Task: find the biaxial strain in the (001) plane at which Cd2SeS (P-4m2) has a mean nearest-neighbour distance of 2.5924 Å, give or take 0.0020 Å. Each run uses PET-OMat-S in UPET 0.3.1. Runs are only possible at -3, -1.5, 0, +1.5 and +3 %.

At −1.5 %, the starting point, the value is 2.6004 Å. The current value is too high. It is known that stretching a crystal usually moves its atoms apart. This points towards −3 %, which gives 2.5922 Å. That lies within the tolerance. The search is complete after two runs.